The search covers 13 films with (100) faces. The goal is an ionisation energy of 3.83 eV, within 0.10 eV. Each candidate is calculated in turn with PBE in GPAW. The table below gives the band gap of each candidate, taken from earlier calculations.

| candidate | crystal structure | film | band gap (eV) |
|---|---|---|---|
| Al4N3F3(100) | C2 | 16.4 Å | 1.60 |
| MgZnF4(100) | Cmmm | 13.4 Å | 4.32 |
| Pb5Se4S(100) | Immm | 4.4 Å | 1.47 |
| Al2O3(100) | C2/m | 11.6 Å | 4.33 |
| YSc4N5(100) | C2/m | 14.1 Å | 0.32 |
| GaB2As3(100) | Imm2 | 7.2 Å | 0.50 |
| Zr3S2O4(100) | – | 7 Å, S at the surface | 1.39 |
| Cd2HgTe2Se(100) | I-4m2 | 4.6 Å | 1.50 |
| Si4GeSn(100) | Imm2 | 4.0 Å, H-capped | 1.53 |
| Si3Ge2Sn(100) | Imm2 | 4.1 Å, H-capped | 1.53 |
| Ga5Sb2As3(100) | C2 | 9.4 Å | 0.83 |
| SiGe2(100) | I-4m2 | 6.0 Å, H-capped | 1.49 |
| CaPbO2(100) | Pmma | 9.8 Å | 1.25 |

In films with (100) faces, band gap and ionisation energy mostly rise together, according to earlier results. So a larger band gap points to a higher ionisation energy. This guides the choice.

First comes Ga5Sb2As3(100), with an ionisation energy of 4.54 eV. The result is above the target, so a crystal with a smaller band gap comes next. This is YSc4N5(100), with 0.32 eV. Its result is 3.81 eV. This crystal meets the target of 3.83 eV. The search stops here.